**Matching a desired density across crystals of space group R-3m that contain oxygen**

Which of 8 crystals of space group R-3m that contain oxygen has a density of 4.922 g/cm³, within 0.090 g/cm³? The density is determined for one candidate at a time with SIESTA using PBE.

The following table records the mean atomic mass, already known for every candidate.

| candidate | mean atomic mass (u) |
|---|---|
| InAgO2 | 63.7 |
| Ni2SO | 41.4 |
| Li3MnNi3O8 | 25.3 |
| CuRhO2 | 49.6 |
| Ca2MgP2O8 | 22.6 |
| Zr2CO | 52.6 |
| Hf2CO | 96.2 |
| ZnCoO2 | 39.1 |

The choice of candidates was guided by earlier results for crystals of space group R-3m that contain oxygen, in which a higher mean atomic mass is mostly accompanied by a higher density.

The search starts with Hf2CO, for which the calculation gives 12.818 g/cm³. Because the last value is too high, Li3MnNi3O8 is chosen next for its lower mean atomic mass of 25.3 u, yielding 4.535 g/cm³. As the result falls short of the target, the search turns to a crystal with a higher mean atomic mass, namely ZnCoO2 (39.1 u), and obtains 6.611 g/cm³. After three runs, the search ends without a match. Both the accumulated results and the selection rule point to a mean atomic mass between 25.3 u and 39.1 u for the sought crystal, but no remaining candidate lies in this range, and the nearest result, 4.535 g/cm³, belongs to Li3MnNi3O8.